Determination of the biaxial strain in the (001) plane at which AlGaBiAs (I2_12_12_1) attains a prescribed strain normal to the plane

The aim is to find the biaxial strain in the (001) plane that brings the strain normal to the plane of AlGaBiAs (I2_12_12_1) to 1.0 %, within 0.2 %. This is done by a sequence of calculations with r2SCAN in VASP. The settings open to calculation are restricted to -2, -1, +1 and +2 %.

A first calculation is made at +2 %, giving -1.9 %. The value obtained so far is too low. Since a crystal that is stretched in a plane usually gets thinner across it, the next run is made at +1 %, which gives -1.0 %.

A straight line through the last two runs reaches the target at about -1.2 %. The nearest available setting is -1 %, which gives 0.9 %. This is within the tolerance, and the search ends.

The following table records all of the runs described above, in chronological order.

```
strain (%)  normal strain (%)
2                        -1.9
1                        -1.0
-1                        0.9
```